The strain along [1-100] under uniaxial stress at which SiC (R3m) reaches a given volume per atom

At which strain along [1-100] under uniaxial stress does the volume per atom of SiC (R3m) reach 10.71 Å³, within 0.01 Å³? Calculations with MACE-MPA-0 in MACE answer this. Only a discrete set of settings can be examined here, namely -1, 0, +1 and +2 %.

A first calculation at +1 % yields 10.64 Å³. It helps here to recall that stretching a crystal usually gives it more volume. The value obtained so far is too low, so the next run uses +2 %, on the side this indicates, and yields 10.71 Å³. That is within the tolerance, and the search stops here.